Here the search runs over 10 crystals that contain tungsten, seeking a Fermi velocity of 3.290 ×10⁵ m/s within 0.200 ×10⁵ m/s. We compute one candidate at a time, with AM05 in SIESTA. The geometries used here come from an earlier relaxation with PBEsol. As a guide, the following table lists the mean atomic mass of each candidate, which is known beforehand.

```json
[
  {"candidate": "ZrWC2", "structure": "P-6m2", "mean atomic mass (u)": 74.77},
  {"candidate": "TiCuRuW", "structure": "P4mm", "mean atomic mass (u)": 99.08},
  {"candidate": "VWN2", "structure": "P4/mmm", "mean atomic mass (u)": 65.70},
  {"candidate": "AlWN2", "structure": "P3m1", "mean atomic mass (u)": 59.71},
  {"candidate": "TaNbW2", "structure": "P2/m", "mean atomic mass (u)": 160.38},
  {"candidate": "TaW2Mo", "structure": "P2/m", "mean atomic mass (u)": 161.15},
  {"candidate": "CoNiW2", "structure": "Pmmm", "mean atomic mass (u)": 121.33},
  {"candidate": "CoCuW2", "structure": "P4/mmm", "mean atomic mass (u)": 122.54},
  {"candidate": "TiTaW2", "structure": "P2/m", "mean atomic mass (u)": 149.12},
  {"candidate": "W2Mo", "structure": "CdI2 type", "mean atomic mass (u)": 154.54}
]
```

Earlier results for crystals that contain tungsten show that those with a higher mean atomic mass mostly have a higher Fermi velocity. This guides the choice of the next candidate.

Our first choice is TaNbW2. Its Fermi velocity is 5.919 ×10⁵ m/s. That is too high, so next we take a crystal with a lower mean atomic mass: TiCuRuW, whose mean atomic mass is 99.08 u. It gives 3.299 ×10⁵ m/s. That matches 3.290 ×10⁵ m/s within the tolerance, so this crystal is the one sought, found after two runs.